The task was to identify, among 9 crystals of space group P3m1, a crystal with a Fermi velocity of 4.31 ×10⁵ m/s ± 0.08 ×10⁵ m/s. I calculated candidates one by one using r2SCAN+rVV10 in VASP 6.6.1. Before these calculations, I relaxed all structures with PBEsol. I list the candidates with their mean atomic mass, which was available before the search.

<table>
<tr><th>candidate</th><th>mean atomic mass (u)</th></tr>
<tr><td>CrMoN2</td><td>43.99</td></tr>
<tr><td>WMoN2</td><td>76.95</td></tr>
<tr><td>TiMoC</td><td>51.94</td></tr>
<tr><td>GaCuSeS</td><td>61.08</td></tr>
<tr><td>CdSiBi2</td><td>139.61</td></tr>
<tr><td>GeSnPbC</td><td>102.64</td></tr>
<tr><td>ZrNbN2</td><td>53.04</td></tr>
<tr><td>TiWC</td><td>81.24</td></tr>
<tr><td>ZnCuO2</td><td>40.23</td></tr>
</table>

To choose among the candidates, I rely on earlier results for crystals of space group P3m1, which show that those with a higher mean atomic mass mostly have a higher Fermi velocity.

Starting candidate: TiMoC, result 2.07 ×10⁵ m/s.

To bring the value up, I picked TiWC, with a higher mean atomic mass (81.24 u), and got 2.36 ×10⁵ m/s.

The result is below the target. Next came CdSiBi2, with a higher mean atomic mass of 139.61 u, which gave 4.29 ×10⁵ m/s.

This crystal is the one I was looking for.